On the biaxial strain in the (100) plane at which CuSbS2 (Pnma) attains a set in-plane stress

Sought: the biaxial strain in the (100) plane at which the in-plane stress of CuSbS2 (Pnma) reaches 1.6 GPa, within 0.3 GPa. This is answered by calculations with PET-OMat-S+D3(BJ) in UPET 0.3.1. No settings other than -2.4, -1.2, +1.2 and +2.4 % are available for runs.

First, -1.2 % is tried, giving -1.6 GPa. The value so far is too low. Since more stretching needs more tensile stress, +2.4 % was run next. It gave 2.8 GPa. A straight line through the last two runs reaches the target at about +1.4 %. The nearest available setting, +1.2 %, gives 1.5 GPa. This is close enough to the target. The search was completed in three runs.